To find which of 12 point defects in crystals that contain sulfur reaches a maximum gap near the Fermi level of 0.62 eV within 0.04 eV, the candidates are calculated in turn with vdW-DF-cx in SIESTA.

Previous calculations have determined the distance to the site's neighbours of each candidate. These values are collected in the table below.

```
candidate   crystal structure                                            defect  mean distance to neighbours (Å)
Al3GaS6                    R3                                           16.7% P                           2.5305
GeS2                 P4_2/nmc                        Se-doped, cell of 24 atoms                           2.4761
HfSeS                    P3m1  11.1% Ga, +1% biaxial strain in the (0001) plane                           2.6004
Zn2SeS                   P3m1                                          5.56% Al                           2.3733
Zn4CdSe2S3                R3m                         P-doped, cell of 30 atoms                           2.3056
In2SeS                    R3m                         I-doped, cell of 28 atoms                           3.0094
ZnCd3S4                 P-43m                        Al-doped, cell of 32 atoms                           2.3198
Mg4TeSeS2                P3m1  12.5% As, −2% biaxial strain in the (0001) plane                           2.5453
GaInS2                  P-6m2                                          12.5% Cd                           2.5796
ScZrAgS4                 Imma                        Cl-doped, cell of 28 atoms                           2.7381
Al4Se3S                   R3m                        Ga-doped, cell of 32 atoms                           2.5051
CdS                  wurtzite                        Br-doped, cell of 36 atoms                           2.8436
```

In earlier results for point defects in crystals that contain sulfur, the maximum gap near the Fermi level mostly falls as the distance to the site's neighbours rises, so that a larger distance to the site's neighbours goes with a smaller maximum gap near the Fermi level. The candidates are chosen accordingly.

1. The search begins with Al-doped ZnCd3S4, which gives 1.34 eV.
2. Since the value is too high, a candidate with a larger distance to the site's neighbours is chosen next. This is Cl-doped ScZrAgS4, whose distance to the site's neighbours is 2.7381 Å, and its result is 0.64 eV.

The search is complete after two runs, because this crystal matches the target within the tolerance.